The task is to find, among 14 crystals of space group Cm, a crystal with a mean nearest-neighbour distance of 2.753 Å give or take 0.030 Å. We work through the candidates one by one, using vdW-DF-cx in SIESTA 5.4.2.

We already know the mean atomic mass of all candidates, as the following table shows.

| candidate | mean atomic mass (u) |
|---|---|
| TaNb3TeS7 | 68 |
| Sc2SiGeO7 | 28 |
| Mg2ZnCdTe4 | 92 |
| Mg2ZnHgTe4 | 103 |
| SrSn3O4 | 63 |
| BaPbBiSbS6 | 87 |
| Mn3TlAuO8 | 53 |
| CdZnS2 | 60 |
| Mg2ZnCdS4 | 44 |
| In6Sb3PN2 | 93 |
| GeSnSe2 | 87 |
| Hf3TeSe4S | 112 |
| AlGa2SbAs2 | 73 |
| Mg2ZnCdSe4 | 68 |

Earlier results show that, for crystals of space group Cm, the mean nearest-neighbour distance is mostly larger where the mean atomic mass is higher. This is the rule we use to pick candidates. The first candidate is SrSn3O4, and its mean nearest-neighbour distance comes out at 2.215 Å. Too low. The next candidate should have a higher mean atomic mass, so we pick Mg2ZnHgTe4, with 103 u, and get 2.745 Å. This is the crystal that meets the target, found after two runs.